At what biaxial strain in the (10-10) plane does CuAuGe2 (P-3m1) reach a Fermi velocity of 10.137 ×10⁵ m/s, to within 0.020 ×10⁵ m/s? To find out, we run vdW-DF-cx calculations in SIESTA at several settings. Structure relaxation was done in an earlier step, using PBE. Only the following settings are available for runs: -1, 0, +1 and +2 %.

We start at 0 % and get 10.076 ×10⁵ m/s. That is too low, and one run does not tell us which way to go, so we try +2 % next. It gives 9.814 ×10⁵ m/s. The step took us in the wrong direction, so the next run is at -1 %, on the opposite side. The result is 10.144 ×10⁵ m/s. This meets the target within the tolerance. The search took three runs in total. For exactly 10.137 ×10⁵ m/s, interpolation between the runs gives a setting of roughly -0.90 %.